To find out which biaxial strain in the (001) plane gives TiCoSb (half-Heusler) a minimum direct gap of 1.82 eV, within 0.01 eV, we carry out a series of r2SCAN calculations in VASP. Calculations are available only at the following settings: 0, +0.8, +1.6 and +2.4 %.

The first run, at 0 %, gives 1.91 eV. Starting at the limit of the range, the first run gave too high a value. The remaining settings all lie on one side of it. Of these, +0.8 % comes next. Its run gives 1.87 eV. A linear estimate from the last two points puts the target near +1.80 %, so we run at +1.6 %, the closest setting, and obtain 1.82 eV. With that, the target is met within the tolerance, and the search ends.